Dependence of the mean nearest-neighbour distance of Zr3NbO8 (I4/mmm) on the pressure and choice of a working point

For Zr3NbO8 (I4/mmm), the pressure is to be found at which the mean nearest-neighbour distance comes to 2.1555 Å ± 0.0008 Å. Each setting is calculated with PET-OMAD-S in UPET. Within this protocol, a run can be made at each of 0, 1.5, 3, 4.5 and 6 GPa, and at no setting outside this list.

At 0 GPa, the starting point, the calculation gives 2.1613 Å. The present result is too high, and pressure usually brings the atoms closer together. This points to 3 GPa as the next setting. There the value comes out at 2.1529 Å. A linear estimate from the last two points puts the target near 2.1 GPa, so the run is made at 1.5 GPa, the closest setting available, and gives 2.1571 Å. The search ends without a match. Between 1.5 GPa and 3 GPa there is no further setting, and the target of 2.1555 Å lies between their results. Neither is close enough. The nearer result belongs to 1.5 GPa, namely 2.1571 Å. Interpolating linearly, the target would be reached at about 2.1 GPa.